The question considered is which strain along [001] under uniaxial stress brings the volume per atom of Cd3Pd (Cu3Au type) to 18.03 Å³, with a tolerance of 0.01 Å³. It is answered by PBEsol calculations in VASP. Results exist for the settings -3, -1.5, 0, +1.5 and +3 % only. Intermediate settings were not computed.

The run at 0 %, the first of the series, gives 18.09 Å³. As stretching a crystal usually gives it more volume, and the value obtained so far was too high, the search continued with -1.5 %. The result was 18.06 Å³. From the last two points, a linear estimate puts the target at roughly -3.0 %. The nearest setting is -3 %, where the result is 18.02 Å³. This is within the tolerance, and the search ends here.